## Crystals of space group C2/c that contain oxygen: search by density

This page follows a search among 12 crystals of space group C2/c that contain oxygen for a density of 2.19 g/cm³, within 0.20 g/cm³. Each candidate gets its own PET-OMAD-S calculation in UPET.

Below, each candidate comes with its known mean atomic mass.

| candidate | mean atomic mass (u) |
|---|---|
| SiO2 | 20.0 |
| CO2 | 14.7 |
| Li2CO3 | 12.3 |
| LaB3O6 | 26.7 |
| Y2GeO5 | 41.3 |
| LaTaO4 | 64.0 |
| Ga2Ge2O7 | 36.1 |
| TiSi2O6 | 22.2 |
| GeO2 | 34.9 |
| Ta2O5 | 63.1 |
| Na2TiO3 | 23.6 |
| KNaTiO3 | 26.3 |

Earlier results for crystals of space group C2/c that contain oxygen show that those with a higher mean atomic mass mostly have a higher density. We use this to guide the choice. First comes TiSi2O6, with a result of 3.15 g/cm³. We need a lower result, so we take CO2, with a lower mean atomic mass of 14.7 u. The calculation gives 3.16 g/cm³. CO2 moves the result away from the target, which shows the limits of the mean atomic mass as a guide. Since the value is too high, we try Li2CO3, which has a lower mean atomic mass (12.3 u). It gives 2.10 g/cm³. The search therefore ends with this crystal as the one we are looking for.